This section looks for the strain along [0001] under uniaxial stress at which CuAg (R-3m) has a uniaxial stress of 1.869 GPa. A deviation of 0.200 GPa is allowed. The calculations use MACE-MPA-0 in MACE 0.3.16. We were limited to runs at -1.5, -0.75, +0.75 and +1.5 %.

At -0.75 %, the first run gives -0.978 GPa. So far the result is too low. Since more stretching needs more tensile stress, the next setting should be +0.75 %. The run with +0.75 % gives 0.955 GPa. Following a straight line through the last two points, the target lies near +1.46 %. The next run is therefore at +1.5 %. It gives 1.886 GPa. The target of 1.869 GPa is met within the tolerance. The search took three runs.